Sought is the crystal among 15 crystals of space group Pm with a maximum zone-centre phonon frequency without LO shift of 416.5 cm⁻¹, within 20.0 cm⁻¹. The maximum zone-centre phonon frequency without LO shift is calculated one candidate at a time with MACE-MPA-0 in MACE. From previous calculations, the bulk modulus is available for each candidate. These values are given below.

| candidate | bulk modulus (GPa) |
|---|---|
| Ga3In3Sb2As4 | 47.84 |
| Ta4NbW3C4 | 292.92 |
| La2LuScO6 | 85.16 |
| Ta4NbMo3C4 | 270.26 |
| Al2Ni2Cu3Pt3 | 162.83 |
| Ta4NbCr3C4 | 227.83 |
| Ni3PtGe4 | 124.20 |
| NdFe3B4 | 141.23 |
| Ni3IrSiGe3 | 140.88 |
| NiPt3Si2Ge2 | 158.56 |
| CoCuSiGe | 124.17 |
| Ti2Ta2CN | 214.20 |
| TiNbTe2Se2 | 19.40 |
| HfTa3Si3Ge | 178.08 |
| CoPd3Si4 | 156.03 |

The choice is guided by a trend seen in earlier results for crystals of space group Pm: the bulk modulus and the maximum zone-centre phonon frequency without LO shift mostly rise together.

The first candidate is CoPd3Si4, with a maximum zone-centre phonon frequency without LO shift of 354.7 cm⁻¹. Since the value is too low, HfTa3Si3Ge is calculated next for its higher bulk modulus of 178.08 GPa. The result is 426.9 cm⁻¹. With two runs made in total, this crystal is identified as the one sought.